Using UPET 0.3.1 with PET-OMat-S, we vary the strain along [110] under uniaxial stress for Mg2ZnCdO4 (P4/mmm) until its volume per atom comes to 11.130 Å³, within 0.010 Å³. Runs are possible only at -2, -1, 0, +1 and +2 %, so the answer is limited to these settings.

The search begins at 0 %, which gives 11.073 Å³. Setting +1 % is tried next and gives 11.123 Å³. The choice follows from the last result being too low, since stretching a crystal usually gives it more volume. That meets the target of 11.130 Å³ within the tolerance. The search ends after two runs.